## Search for the biaxial strain in its plane at which NbS2 (single layer) reaches a target film height

For NbS2 (single layer), the biaxial strain in its plane is varied until the film height comes within 0.01 Å of 3.04 Å, with each setting calculated in GPAW at the PBEsol level. The available settings are limited to -3, -1.5, 0, +1.5 and +3 %, and no runs are possible at other values.

The search is started at 0 %, where 3.08 Å is found. With the value too high and the direction unknown, the next run is placed at +1.5 %, where 3.04 Å is found. This result is accepted as within the tolerance, and the search is concluded.